Finding the biaxial strain in the (010) plane at which Pt4SiGe3 (Pm) reaches a target mean nearest-neighbour distance

The aim here is to find the biaxial strain in the (010) plane at which the mean nearest-neighbour distance of Pt4SiGe3 (Pm) equals 2.462 Å to within 0.001 Å. The calculations use PBEsol as implemented in VASP 6.6.1. Calculations are available only at -1, -0.5, 0, +0.5 and +1 %.

The first run, at 0 %, gives 2.465 Å.

It is known that stretching a crystal usually moves its atoms apart. Given a result that is too high, the search continued with -0.5 %, which gave 2.462 Å.

With this result inside the tolerance, the search is complete.